# Finding the strain along [100] under uniaxial stress that gives SnSiO4 (Cmmm) a chosen band gap

We look for the strain along [100] under uniaxial stress that brings the band gap of SnSiO4 (Cmmm) to 2.91 eV, allowing a tolerance of 0.01 eV. The calculations use r2SCAN in VASP. Since calculations could be done at -1.6, -0.8, 0, +0.8 and +1.6 % only, the question must be answered among these values.

A first calculation at -0.8 % yields 3.06 eV. This is too high, and a single run does not tell us which way to move, so a second run is made at +0.8 %. It gives 2.90 eV. With 2.90 eV at +0.8 %, the target of 2.91 eV is met, after two runs.